The question addressed here is which of 14 crystals of two elements has a density of 6.43 g/cm³, within 0.40 g/cm³. The density is calculated for one candidate at a time with PBE in VASP.

The following table lists the candidates together with their mean atomic mass, which is already known.

| candidate | structure | mean atomic mass (u) |
|---|---|---|
| SbBr | P4/mmm | 100.83 |
| SnP | I4mm | 74.84 |
| SrB2 | P6/mmm | 36.41 |
| OsH2 | P1 | 64.08 |
| PbS | Cmc2_1 | 119.63 |
| ScS4 | Pm-3m | 34.64 |
| Hf5H2 | I4/mmm | 127.78 |
| Zr3H | P6_3/mcm | 68.67 |
| BeS | Cmcm | 20.54 |
| LiH5 | P3m1 | 2.00 |
| RuPb2 | rutile | 171.82 |
| NbIr | P4/mmm | 142.56 |
| Mg4Se | P3m1 | 35.24 |
| Na2Ru | P4/nmm | 49.02 |

The choice of candidates rests on earlier findings for crystals of two elements, according to which their mean atomic masses and densities mostly increase together.

1. The first candidate is RuPb2, and its density comes out at 10.65 g/cm³.
2. This result is too high, so a crystal with a lower mean atomic mass is taken next: PbS, whose mean atomic mass is 119.63 u. It gives 7.30 g/cm³.
3. A straight line through the last two results places the target at a mean atomic mass of about 106.08 u. Among the remaining candidates, SbBr comes nearest, with 100.83 u, and gives 6.25 g/cm³.

This crystal is therefore the one sought, and the search concludes.